**Finding the pressure that gives ZnGeN2 (Ima2) a chosen volume per atom**

This section looks for the pressure at which ZnGeN2 (Ima2) has a volume per atom of 11.51 Å³. A deviation of 0.20 Å³ is allowed. The calculations use PBEsol in Quantum ESPRESSO. The set of possible settings is 0, 5, 10, 15 and 20 GPa, and no others can be run.

The first run, at 0 GPa, gives 13.36 Å³.
So far the result is too high. Since pressure lowers the volume per atom, the next setting should be 5 GPa. The run with 5 GPa gives 12.48 Å³.
A straight line through the last two runs reaches the target at about 10.5 GPa. The nearest available setting is 10 GPa. It gives 11.64 Å³.
This is within the tolerance. The search is complete.